Take 10 films that contain copper. We look for a work function of 4.546 eV, with a tolerance of 0.030 eV. We calculate one crystal after another with PBEsol in the unnamed code.

The table below lists the mean nearest-neighbour distance for each candidate. These values come from earlier calculations.

| candidate | crystal structure | film | mean nearest-neighbour distance (Å) |
|---|---|---|---|
| NiCu2(010) | Immm | 14.1 Å | 2.462 |
| InCuO2(11-20) | P3m1 | 8.6 Å | 1.975 |
| ZnAlCo4Cu2(001) | – | 8 Å, Zn at the surface | 2.416 |
| CoCuAg2(010) | C2/m | 5.4 Å | 2.465 |
| Mg3Cu20Hg2P10(001) | – | 9 Å, Hg at the surface | 2.297 |
| AlCo2Cu(001) | C2/c | 6.2 Å | 2.412 |
| CoCuSn2(11-20) | P-3m1 | 8.0 Å | 2.514 |
| Al2InCu3(100) | – | 11 Å, In at the surface | 2.541 |
| Zn2NiCu(110) | Pmmm | 6.3 Å | 2.485 |
| Al4In8Cu3Ag3(100) | – | 10 Å, Al at the surface | 2.643 |

Among films that contain copper, earlier results link the two properties. A larger mean nearest-neighbour distance mostly comes with a smaller work function. That guides the next choice. We start with NiCu2(010). The result is 4.904 eV. The value is above the target. Next comes a crystal with a larger mean nearest-neighbour distance: Al4In8Cu3Ag3(100), at 2.643 Å. Its result is 4.187 eV. Fit a line through the two latest results. It suggests a mean nearest-neighbour distance of roughly 2.552 Å. Among the rest, Al2InCu3(100) is closest with 2.541 Å. That gives 4.236 eV. Below target. We go to Zn2NiCu(110), with its smaller mean nearest-neighbour distance of 2.485 Å, and get 4.863 eV. The last two results define a straight line. That line reaches the target near a mean nearest-neighbour distance of 2.513 Å. So we take CoCuSn2(11-20), at 2.514 Å, and get 4.500 eV. Here is where the search ends. The results so far, together with the rule we searched by, put the wanted crystal at a mean nearest-neighbour distance between 2.485 Å and 2.514 Å. None of the untried candidates falls in that window. The closest we got was CoCuSn2(11-20), at 4.500 eV. That took five runs in total.